We seek the strain along a shortest lattice vector under uniaxial stress at which the density of states near the Fermi level of WS2 (single layer) equals 0.366 states/eV per atom to within 0.005 states/eV per atom. The calculations use PBE as implemented in FLEUR. Runs are limited to 0, +1.5, +3 and +6 %, and no intermediate settings are available.

The first run, at 0 %, gives 0.266 states/eV per atom. At the extreme setting used first, the value was too low. Settings on one side are therefore the only ones left, and +1.5 % was tried next. It gave 0.296 states/eV per atom. A linear estimate from the last two results places the target near +5.0 %. We therefore run at +6 %, the closest available setting, and obtain 0.364 states/eV per atom. The target value is thus reached within the tolerance, and the search ends at this point.